The aim here is to find the strain along [001] under uniaxial stress at which Ba2TiSnO6 (P4/mmm) has a transverse strain of -0.33 %, give or take 0.06 %. Each run uses SevenNet-0 in SevenNet 0.13.0. For this, the options are -2.4, -1.2, +1.2 and +2.4 %, with nothing outside that list.

We start at -2.4 %, which gives 0.64 %.

The current value is too high. It is known that a crystal that is stretched in one direction usually shrinks across it, so +1.2 % is the sensible next setting. It gives -0.30 %. This is close enough to -0.33 %, and the search ends.